For LiNi3Cu3Sn (Amm2), I searched for the biaxial strain in the (100) plane that gives a density of 8.382 g/cm³ within 0.020 g/cm³, using calculations with SevenNet-0 in SevenNet. Only -2.4, -1.6, -0.8 and 0 % could be used as settings in my runs.

I began with a run at 0 %, which gave 8.177 g/cm³. The value so far was too low. Since stretching a crystal usually lowers its density, I moved to -1.6 %, which gave 8.334 g/cm³. A straight line through the last two runs reaches the target at about -2.09 %. The nearest setting I could use was -2.4 %, and it gave 8.414 g/cm³. So the search ended here. The settings -2.4 % and -1.6 % are next to each other, and their results bracket 8.382 g/cm³ without either being close enough. I report -2.4 % as the closest, with 8.414 g/cm³. Drawing a straight line between the two results, I estimate that the target would be reached at about -2.08 %.

Here are all the runs described above, in the order in which I carried them out.

```
strain (%)  density (g/cm³)
0                     8.177
-1.6                  8.334
-2.4                  8.414
```